**Finding the strain along [1-100] under uniaxial stress that gives Si3Sb4 (P6_3/m) a target transverse strain**

Our aim is a transverse strain of 0.876 % for Si3Sb4 (P6_3/m), within 0.090 %. The setting to vary is the strain along [1-100] under uniaxial stress, and each run is a PBEsol calculation in VASP. Runs can be done at -3, -1.5, +1.5 and +3 %, but not at any setting in between or beyond.

We start at +1.5 % and get −0.421 %.

Physics helps here: a crystal that is stretched in one direction usually shrinks across it. As the current value is too low, we move to −1.5 %. The result is 0.440 %.

Drawing a straight line through the last two points puts the target near −3.0 %, so we run at −3 %, the closest setting available, and get 0.855 %.

That falls close enough to 0.876 %, and the search is done.